We need the share of Ti replaced by Sn that brings the mean nearest-neighbour distance of TiSiO4 (P2) to 1.687 Å, within 0.002 Å. Runs are made with SevenNet-0+D3(BJ) in SevenNet. The calculations cover 0, 33.3, 66.7 and 100 %. No other settings are available.

First run, at 100 %: 1.720 Å. Too high on the first run, which used an end setting. The remaining settings all lie on one side. Next: 33.3 %. Result: 1.688 Å. That meets the target. 33.3 % gives 1.688 Å. The search took two runs.